For MoS2 (P6_3/mmc), the aim is to find the share of Mo replaced by Nb at which the density comes to 4.36 g/cm³, within 0.02 g/cm³, using rVV10 calculations in VASP 6.6.1. Within this work, runs are possible at 0, 25, 50, 75 and 100 % and at no other settings.

Starting at 0 %, the calculation gives 4.79 g/cm³. A value that is too high at an end of the range leaves just one direction to go. So the search moves to 50 %. This run gives 4.56 g/cm³. According to a linear estimate from the last two runs, the target lies near 93 %. The closest available setting, 100 %, gives 4.32 g/cm³. Since the results at 50 % and 100 % bracket the target, 75 % is tried next and gives 4.43 g/cm³. No setting reaches the target. The neighbouring settings 75 % and 100 % give results on either side of 4.36 g/cm³, but neither lies within the tolerance. The closer of the two is 100 %, with 4.32 g/cm³. A straight line between the two results reaches the target at about 91 %.

Gathered here, in order of execution, are all the runs discussed in the preceding paragraphs.

| share replaced (%) | density (g/cm³) |
|---|---|
| 0 | 4.79 |
| 50 | 4.56 |
| 100 | 4.32 |
| 75 | 4.43 |